Looking for the right ionisation energy among films that contain nitrogen

The search is for one of 12 films that contain nitrogen with an ionisation energy of 3.73 eV, give or take 0.10 eV. Each candidate is calculated in turn with PBE in Quantum ESPRESSO 7.5. Earlier calculations already give the mean nearest-neighbour distance of each candidate, as listed below.

```
candidate,crystal structure,film,mean nearest-neighbour distance (Å)
Sc2Al3GaN6(100),C2/m,13.6 Å,2.0281
ZnGeN2(11-20),R3m,4.8 Å,1.8415
YSc2N3(010),Immm,9.4 Å,2.2340
Sc2AlN3(001),Immm,13.9 Å,2.1066
ScN(001),rock salt,4.5 Å,2.1317
Sc5AlN6(100),C2/m,20.1 Å,2.1718
AlN(0001),P6_3/mmc,6.3 Å,1.9156
YSc4N5(100),C2/m,14.1 Å,2.1565
Ga3As2N(100),Imm2,5.7 Å,2.1241
Ge2SiN4(010),P2_1/m,7.6 Å,1.7516
AlGa2N3(11-20),P3m1,6.4 Å,1.8719
Ga4In2AsP4N(100),–,"8 Å, N at the surface",2.2760
```

Previous results give us a rule of thumb for films that contain nitrogen. When their mean nearest-neighbour distance is larger, their ionisation energy is mostly lower, and this guides the choice.

Our first calculation, for Sc2AlN3(001), gives 3.41 eV. That is too low, so the next pick has a smaller mean nearest-neighbour distance: Sc2Al3GaN6(100), at 2.0281 Å. It gives 3.75 eV. This is the crystal we were looking for.